The question addressed here is at which share of Zr replaced by Hf the distance to the site's neighbours of Zr6NiTe2 (P-62m) comes to 2.591 Å within 0.001 Å. Calculations with PET-OMAD-S in UPET provide the answer. Calculations are available only at the settings 0, 5.56, 8.33 and 16.67 %.

The first run, at 5.56 %, gives 2.566 Å.

The result lies below the target. Since one run alone does not indicate the direction, a second run follows at 0 %, giving 2.591 Å.

This value lies within the tolerance of the target, so the search stops here.